At which biaxial strain in the (100) plane does MgZnO2 (P-4m2) have an in-plane stress of -3.168 GPa, within 0.300 GPa? Calculations with rigid-ion Morse in LAMMPS provide the answer. We cannot choose the setting freely, because runs are possible only at -1.6, -0.8, +0.8 and +1.6 %.

The search begins at -0.8 %, where the value is -1.583 GPa. Our current result is too high. We know from physics that more stretching needs more tensile stress. This points to -1.6 % as the next setting, and the calculation gives -3.078 GPa. The result therefore meets the target of -3.168 GPa within the tolerance, and we end the search.